**AlGa2In3P6 (P3m1): biaxial strain in the (0001) plane required for a target mean nearest-neighbour distance**

The question is at which biaxial strain in the (0001) plane the mean nearest-neighbour distance of AlGa2In3P6 (P3m1) reaches 2.4229 Å, within 0.0020 Å. Calculations with PBEsol in VASP answer it. No settings other than -2.4, -1.2, 0, +1.2 and +2.4 % were accessible to the calculations.

Starting at −1.2 %, the result is 2.4032 Å.

The result is too low, and because stretching a crystal usually moves its atoms apart, the search moves to +1.2 %, where the value is 2.4222 Å.

With this value inside the tolerance, no further runs are needed.